# Searching crystals of space group P31m for a chosen effective electron mass

In this example, the question is which of 13 crystals of space group P31m has an effective electron mass of 0.15 mₑ, within 0.02 mₑ. We calculate the effective electron mass for one candidate at a time, using LDA in CP2K. These calculations start from structures that had already been relaxed with PBEsol.

The table below collects the band gap for all candidates, known from earlier calculations.

```
candidate,band gap (eV)
B6PN5,3.535
Mg3Hg3SeS5,0.469
ScGa3In2N6,1.478
Rb3As5O9,2.835
Cs3As5O9,2.918
AlIn2B3N6,2.093
B6P5N,0.892
AlGa3In2N6,1.268
Cd3SeS2,0.651
ScIn2B3N6,1.666
ScAl3In2N6,2.216
Al3Ga2BN6,3.425
Zn3SeS2,1.590
```

Here a trend helps: among crystals of space group P31m, a larger band gap mostly goes with a larger effective electron mass, according to earlier results. This guides which candidate to try next.

First on the list is ScAl3In2N6, which gives an effective electron mass of 0.32 mₑ.

Because the result is too high, we choose AlGa3In2N6, whose band gap of 1.268 eV is smaller. Its result is 0.14 mₑ.

Here we have found the crystal we wanted, after two runs.